Calculations with MACE-MPA-0 in MACE 0.3.16 are run on one candidate at a time to find which of 10 crystals that contain titanium has an elastic constant C11 of 313.20 GPa, within 10.00 GPa. For each candidate, the mean nearest-neighbour distance from earlier calculations is as follows.

```
candidate	structure	mean nearest-neighbour distance (Å)
TiCu	P4/mmm	2.7204
NaTi2AsC	P4mm	2.2835
Ti2Co7Mo4	R3m	2.4684
Ti4NiRu5	P4/mmm	2.6214
TiCrAlC	P-3m1	2.1925
HfTi2MoN4	P4/mmm	2.1063
TiWSi4	P4/nmm	2.6080
Ti6GaPb	Pm-3	2.6160
TiNbO4	P4/mmm	2.1458
Ti3NbCN3	R3m	2.1313
```

Among crystals that contain titanium, a larger mean nearest-neighbour distance has mostly gone with a lower elastic constant C11 in earlier results. The choice follows this.

The first candidate is HfTi2MoN4, with an elastic constant C11 of 439.68 GPa. As the value is above the target, NaTi2AsC is chosen next for its larger mean nearest-neighbour distance of 2.2835 Å. It yields 108.83 GPa. By a linear estimate, the target corresponds to a mean nearest-neighbour distance of about 2.1740 Å. Of the remaining candidates, TiCrAlC is closest at 2.1925 Å. Its result is 309.93 GPa. The result is close enough to the target, and the search among crystals stops here.